At what share of Cl replaced by I does the density of CsPbCl3 (cubic perovskite) come to 4.568 g/cm³, to within 0.030 g/cm³? I looked for it with PBE, run in Quantum ESPRESSO. The runs are limited to 0, 33.3, 66.7 and 100 %.

The first run, at 0 %, gives 3.918 g/cm³. My first run sat at the very end of the available settings. Its value came out too low. So the search can only move in one direction. I ran 66.7 % next. The result is 4.420 g/cm³.

From the last two runs, a linear estimate gives about 86 %. The closest available choice is 100 %. The result there is 4.569 g/cm³. That is close enough to the target of 4.568 g/cm³, and I stopped there.